Matching a wanted minimum direct gap within films with (010) faces

The task is to find which of 10 films with (010) faces reaches a minimum direct gap of 1.381 eV ±0.100 eV. Candidates are run one by one with PBEsol in the unnamed code.

The mean nearest-neighbour distance of every candidate is already known from previous calculations:

```
candidate          crystal structure    film  mean nearest-neighbour distance (Å)
Ag2SnTe2Se(010)               Cmc2_1  20.1 Å                                2.646
Al2GaInSbAs3(010)                 Cm  10.4 Å                                2.490
YNbO4(010)                      C2/c   5.5 Å                                1.904
Ga2In2BiP3(010)                   Cm   6.1 Å                                2.452
MgZnO2(010)                   Pmc2_1   5.6 Å                                1.891
HfO2(010)                       Pnma   9.9 Å                                2.072
CdPbAsP(010)                      Cc   4.3 Å                                2.539
Ga4SbAsP2(010)                    Cm   4.0 Å                                2.350
ZnPbO2(010)                   P2_1/m   5.5 Å                                1.927
NbAlO4(010)                     Pbcn   5.6 Å                                1.799
```

The choice uses a trend from earlier results for films with (010) faces: where the mean nearest-neighbour distance is larger, the minimum direct gap is mostly smaller.

The first candidate is HfO2(010), with a minimum direct gap of 3.827 eV.

Since the value is too high, the next candidate is Ag2SnTe2Se(010), whose mean nearest-neighbour distance is larger (2.646 Å). Result: 0.171 eV.

Linear estimate: the target sits at a mean nearest-neighbour distance near 2.456 Å. Of the remaining candidates, Ga2In2BiP3(010) (2.452 Å) is closest, giving 0.426 eV.

As the value fell short of the target, Ga4SbAsP2(010), whose mean nearest-neighbour distance is smaller at 2.350 Å, was calculated next and gave 1.692 eV.

Result: nothing found. To reach 1.381 eV, the crystal would need a mean nearest-neighbour distance in the range 2.350 Å to 2.452 Å, judging by the runs so far and the search rule. None of the candidates not yet tried lies there. The closest was Ga4SbAsP2(010), with 1.692 eV.